## Finding the pressure that gives OsTcO6 (P4/mmm) a chosen lattice parameter a

Here the lattice parameter a of OsTcO6 (P4/mmm) should come out at 5.236 Å, within 0.005 Å. The unknown is the pressure. We search for it with PBEsol runs in Quantum ESPRESSO. Only a fixed set of settings is allowed: 0, 4, 8 and 16 GPa.

At 0 GPa, the starting point, the value is 5.267 Å. So far the value is too high. Since pressure usually shortens the lattice parameters, the search moves to 4 GPa. The result is 5.239 Å. The result falls within the tolerance. No further runs are needed.